Of 9 crystals that contain lanthanum, we looked for one with a maximum zone-centre phonon frequency without LO shift of 158 cm⁻¹ to within 20 cm⁻¹, calculating the maximum zone-centre phonon frequency without LO shift with PET-OMat-S in UPET for one candidate at a time. The mean atomic mass was already known for each candidate and is listed below.

| candidate | structure | mean atomic mass (u) |
|---|---|---|
| LaVSO2 | P4/mmm | 50.8 |
| La2NiSi6 | Amm2 | 56.1 |
| LaScAlN3 | I4mm | 42.1 |
| La2Al3Ga3Pd4 | P6/mmm | 82.8 |
| LaAl2SbO6 | R3 | 41.1 |
| CaLa4ZnSe8 | I-4 | 92.3 |
| LaAlFe2O6 | R3 | 37.4 |
| La2InNiSb4 | P-4m2 | 117.3 |
| LaTaZn2N4 | I-4m2 | 63.3 |

Earlier results for crystals that contain lanthanum showed that those with a higher mean atomic mass mostly had a lower maximum zone-centre phonon frequency without LO shift, and this guided the choice.

The first candidate was LaAlFe2O6, with a maximum zone-centre phonon frequency without LO shift of 664 cm⁻¹.

Too high: the next choice was La2Al3Ga3Pd4, whose mean atomic mass was higher at 82.8 u. The result was 394 cm⁻¹.

To bring the value down, we picked La2InNiSb4, with a higher mean atomic mass of 117.3 u, and obtained 160 cm⁻¹.

This crystal was the one sought, which ended the search.